# Ga3Sb2As (I-4m2): reaching a target density by varying the biaxial strain in the (001) plane

The density of Ga3Sb2As (I-4m2) depends on the biaxial strain in the (001) plane. Which biaxial strain in the (001) plane gives 5.55 g/cm³, within 0.01 g/cm³? LDA calculations in CP2K are used to find out. Runs are available only at 0, +1.5, +3 and +4.5 %.

The search starts at 0 %. The result is 5.64 g/cm³. The value is too high, and stretching a crystal usually lowers its density. So +3 % comes next. It gives 5.47 g/cm³.

By a straight line through the last two results, the target lies near +1.6 %. So the next run is at +1.5 %. It gives 5.55 g/cm³. This is within the tolerance. The search ends.